## Mg4I5Br3 (single layer): setting the film height by biaxial strain in its plane

We want to know at what biaxial strain in its plane the film height of Mg4I5Br3 (single layer) comes to 3.330 Å, give or take 0.007 Å. To find out, we run PBE in VASP. The available settings are 0, +1.5, +3 and +4.5 %. Nothing in between can be computed.

We start at +3 % and get 3.379 Å.

Too high so far. To see which way the value moves, we try +4.5 % and get 3.333 Å.

This is within the tolerance of the target, so the search stops here.